Finding the pressure that gives W3MoO12 (Cm) a specified band gap

For W3MoO12 (Cm), the pressure is sought at which the band gap equals 0.99 eV within a tolerance of 0.01 eV. The calculations are done with PBEsol in CP2K 2026.2. The geometries used here come from a relaxation carried out beforehand with r2SCAN. Calculations can be carried out only at the following settings: 0, 2.5, 5 and 10 GPa.

The initial calculation at 0 GPa yields 1.07 eV. The first run, at the extreme setting, gave a value that was too high, which leaves only one direction open. The run at 2.5 GPa comes next and yields 1.04 eV.

A linear estimate from the last two results places the target at about 6.7 GPa. The closest setting available, 5 GPa, gives 1.02 eV. A straight line through the last two runs reaches the target at about 8.8 GPa. The nearest available setting is 10 GPa, which gives 0.97 eV. No available setting meets the target of 0.99 eV. The neighbouring settings 5 GPa and 10 GPa bracket it, yet both results fall outside the tolerance. The nearest is 10 GPa, at 0.97 eV, and linear interpolation between the two places the target at about 8.0 GPa.